**Looking for the right band gap among crystals that contain gallium**

Goal: find, among 15 crystals that contain gallium, a crystal with a band gap of 2.114 eV, within 0.080 eV. We run PBEsol in GPAW on one candidate at a time. The geometries come from an earlier relaxation with r2SCAN.

What we do know up front is the mean atomic mass of every candidate:

<table>
<tr><th>candidate</th><th>mean atomic mass (u)</th></tr>
<tr><td>Ga2GeTe2Se2 (I-4m2)</td><td>89.3</td></tr>
<tr><td>GaBAsN (Pmn2_1)</td><td>42.4</td></tr>
<tr><td>Ga2AsN (P3m1)</td><td>57.1</td></tr>
<tr><td>Ga4Te2SeS3 (Cm)</td><td>70.9</td></tr>
<tr><td>GaInSb2 (R-3m)</td><td>107.0</td></tr>
<tr><td>AlGa2InAs4 (Amm2)</td><td>72.6</td></tr>
<tr><td>GaAlP2 (P-4m2)</td><td>39.7</td></tr>
<tr><td>AlGa2As2P (P3m1)</td><td>57.9</td></tr>
<tr><td>GaN (wurtzite)</td><td>41.9</td></tr>
<tr><td>LuGa3Te4 (I422)</td><td>111.8</td></tr>
<tr><td>GaInN2 (P3m1)</td><td>53.1</td></tr>
<tr><td>Al2GaInP4 (Pm)</td><td>45.3</td></tr>
<tr><td>GaBSbAs (R3m)</td><td>69.3</td></tr>
<tr><td>ZnGaInTe4 (I-4)</td><td>108.6</td></tr>
<tr><td>Ga2O3 (C2/m)</td><td>37.5</td></tr>
</table>

In crystals that contain gallium, the trend from earlier results is that the band gap is mostly smaller where the mean atomic mass is higher. We'll let that guide the choice.

1. We begin with AlGa2As2P and get a band gap of 1.062 eV.
2. This is too low. A crystal with a lower mean atomic mass is next. This is GaAlP2, with a mean atomic mass of 39.7 u. It gives 1.522 eV.
3. Too low. Next is Ga2O3, whose mean atomic mass is lower at 37.5 u, and it gives 2.093 eV.

That matches the target of 2.114 eV within the tolerance, so this crystal is the one we wanted.